Matching a required mean nearest-neighbour distance among crystals of space group P4mm

Here the task is to find, among 11 crystals of space group P4mm, a crystal with a mean nearest-neighbour distance of 2.6132 Å, within 0.0200 Å. The mean nearest-neighbour distance is calculated in VASP 6.6.1 with LDA, candidate by candidate.

The following table gives the known mean atomic mass of every candidate.

```
candidate,mean atomic mass (u)
NaNbBi2O6,63.0
BaSrPb2O6,73.5
TiFeCoRe,87.2
BaTiO3,46.6
NbCuPtRu,113.2
WMoSi2Ge2,80.2
MgTiO3,24.0
CsBiO2,93.5
Ti2CuAu,89.1
Au3PtIr2,195.1
NbPtIrRu,145.3
```

Since earlier results for crystals of space group P4mm mostly pair a higher mean atomic mass with a larger mean nearest-neighbour distance, the candidates are chosen accordingly.

The search starts with CsBiO2, which gives 2.3320 Å. The result is too low. The next candidate therefore has a higher mean atomic mass: NbPtIrRu, at 145.3 u, which gives 2.6545 Å. Since the value is too high, NbCuPtRu is chosen next for its lower mean atomic mass of 113.2 u. It yields 2.6253 Å. This crystal meets the target, and the search ends after three runs.